### Finding a target mean nearest-neighbour distance among crystals that contain indium

Among 8 crystals that contain indium, one with a mean nearest-neighbour distance of 3.068 Å, within 0.030 Å, was sought. Each candidate was calculated in turn with LDA in SIESTA 5.4.2.

Known values of mean atomic mass for the candidates are listed below.

```
candidate             structure  mean atomic mass (u)
Al2GaIn5As2P6                Cm                 64.59
Ga3In2N5                    R3m                 50.88
InBi                  rock salt                161.90
GaInTeSe                  P-6m2                 97.78
LiIn2Ir                 Heusler                107.20
In7P6N                     Imm2                 71.69
InWO3          cubic perovskite                 69.33
In3As2N                    Imm2                 84.72
```

In earlier results for crystals that contain indium, those with a higher mean atomic mass mostly also had a larger mean nearest-neighbour distance, and this trend guided the search. The first candidate was Al2GaIn5As2P6, with a mean nearest-neighbour distance of 2.452 Å. To raise the value, a higher mean atomic mass was needed. LiIn2Ir, with a mean atomic mass of 107.20 u, came next and gave 2.775 Å. Being too low, this pointed to a crystal with a higher mean atomic mass. The choice was InBi, with 161.90 u, and it gave 3.082 Å. The search ended here, since this crystal was the one being looked for.